The aim was to identify, among 13 crystals that contain aluminium, a crystal whose band gap is 1.539 eV to within 0.100 eV, with each candidate calculated in turn by RPBE in Quantum ESPRESSO 7.5. The geometries were taken from earlier relaxations performed with PBE.

The following table lists the mean atomic mass, already known, for each of the candidates.

| candidate | mean atomic mass (u) |
|---|---|
| Al2AsP (R3m) | 40.0 |
| La5AlO9 (P3m1) | 57.7 |
| Al5InSb6 (P31m) | 81.7 |
| ZnBe2Al2Pd (Pm) | 40.6 |
| Al3InAs4 (P-43m) | 61.9 |
| YScAlN3 (Pmmm) | 33.8 |
| AlGa2N3 (P3m1) | 34.7 |
| Nb3AlCo8 (C2/m) | 64.8 |
| AlGaBN3 (P3m1) | 24.9 |
| Al7InN8 (P3m1) | 26.0 |
| AlIn2N3 (I-4m2) | 49.8 |
| AlGaSbAs (P3m1) | 73.3 |
| Y5Al3O12 (P-1) | 35.9 |

Earlier results for crystals that contain aluminium show that those with a higher mean atomic mass mostly have a smaller band gap. This guides the choice among the candidates.

For the first candidate, Y5Al3O12, the calculation gives 5.296 eV. As the result is too high, AlGaSbAs was taken next because of its higher mean atomic mass, 73.3 u, and it gives 0.200 eV. On a linear estimate from the two most recent results, the target corresponds to a mean atomic mass near 63.5 u. The closest remaining candidate is Nb3AlCo8, at 64.8 u. Its result is 0.000 eV. For Nb3AlCo8, the result moved away from the target rather than toward it, indicating that more than the mean atomic mass is at play. With the result below the target, we turned to AlIn2N3, whose mean atomic mass of 49.8 u is lower, and found 0.469 eV. The value lies below the target, and the next candidate, Al2AsP, has a lower mean atomic mass of 40.0 u. It yields 1.498 eV. This crystal is therefore the one that was looked for, and the search ends after five runs.